# The density of LiAlS2 (R3m) as a function of share of S replaced by Se

For LiAlS2 (R3m), the share of S replaced by Se is sought at which the density comes to 2.6 g/cm³, with a tolerance of 0.1 g/cm³. Each run uses PBE as implemented in GPAW. The available runs are restricted to the settings 0, 25, 75 and 100 %.

The initial run is made at 0 % and gives 2.0 g/cm³. Because the initial run was made at the extreme setting and its value was too low, the search could continue in one direction only. At 75 % the value is 3.0 g/cm³. The last two results, joined by a straight line, reach the target at roughly 45 %. At 25 %, the nearest available setting, the result is 2.4 g/cm³. Neither 25 % nor 75 %, which are neighbours among the available settings, gives a result within the tolerance, although the target of 2.6 g/cm³ lies between them. The nearest is 25 % with 2.4 g/cm³. Interpolating linearly, the target would be reached at about 42 %.

The runs described above are listed below in the order in which they were performed.

```
share replaced (%)  density (g/cm³)
0                               2.0
75                              3.0
25                              2.4
```